The question here is which of 10 crystals of four elements has an effective hole mass of 0.307 mₑ, within 0.060 mₑ. We calculate the effective hole mass for one candidate at a time with PBE in VASP.

Earlier calculations give the band gap for each candidate:

| candidate | band gap (eV) |
|---|---|
| InTl2SbS4 (P-42c) | 1.035 |
| Sr3CaPtO6 (R-3c) | 2.300 |
| InBSbP (R3m) | 0.484 |
| Au2BiSbS4 (Cc) | 1.264 |
| Cs2Sn2I3Br3 (Pmmm) | 0.425 |
| MgZn6CdO8 (Imm2) | 0.864 |
| Cd3Sn2PbS6 (Pm) | 0.499 |
| Y2ScNbO7 (Cm) | 4.186 |
| Pb4Te2SeS (Pmm2) | 0.463 |
| KZn4PO3 (P-6m2) | 0.483 |

To choose among the candidates, we lean on earlier results for crystals of four elements. In those, a larger band gap mostly came with a larger effective hole mass.

Our first calculation is for Au2BiSbS4. The result is 0.666 mₑ. To bring the value down, we choose a crystal with a smaller band gap, namely MgZn6CdO8 (0.864 eV). The result is 0.523 mₑ. The result is above the target, so we move to a smaller band gap and try Cd3Sn2PbS6, at 0.499 eV. It gives 0.562 mₑ. For Cd3Sn2PbS6, the value went the wrong way despite the rule of thumb. Clearly the band gap does not tell the whole story, but we keep going. To bring the value down, we choose a crystal with a smaller band gap, namely Cs2Sn2I3Br3 (0.425 eV). The result is 0.057 mₑ. To bring the value up, we choose a crystal with a larger band gap, namely KZn4PO3 (0.483 eV). The result is 0.269 mₑ. So this crystal matches within the tolerance, and the search stops here.